Calculations with PET-OMat-S in UPET 0.3.1, carried out for one candidate at a time, are used to find which of 12 crystals that contain titanium has a Young's modulus of 433 GPa within 10 GPa.

The table below lists the formation energy of each candidate, taken from earlier calculations.

```
candidate	formation energy (eV/atom)
ZrHfTi2Cr8 (P3m1)	-0.0709
Ti2Al2CoNiRh2 (Cmmm)	-0.7046
ZrHfTi4V2Si8 (Cmmm)	-0.4330
TiTaAl10 (P312)	-0.1816
Ti3Co2PtSi2Ge (Amm2)	-0.7757
ZrTiGe2 (Pmma)	-0.5306
Ti2Ta (cubic Laves)	0.1924
Ti4C3N (Pm-3m)	-1.1347
ZrTi2VSi6Ge2 (C222)	-0.4586
Ti3Co3SiGe2 (P-62m)	-0.6736
TiNbVN3 (P-6m2)	-1.2605
ZrHf2TiN4 (Cm)	-1.7916
```

Among crystals that contain titanium, a higher formation energy has in earlier results mostly gone together with a lower Young's modulus, and the selection follows this relation. Calculated first, ZrTi2VSi6Ge2 has a Young's modulus of 233 GPa. Since the result is too low, TiNbVN3 is chosen next for its lower formation energy (-1.2605 eV/atom). Its calculation yields 510 GPa. A straight line through the last two results places the target at a formation energy of about -1.0376 eV/atom. Of the remaining candidates, Ti4C3N comes closest (-1.1347 eV/atom) and gives 431 GPa. This crystal is therefore the one sought, and the search ends.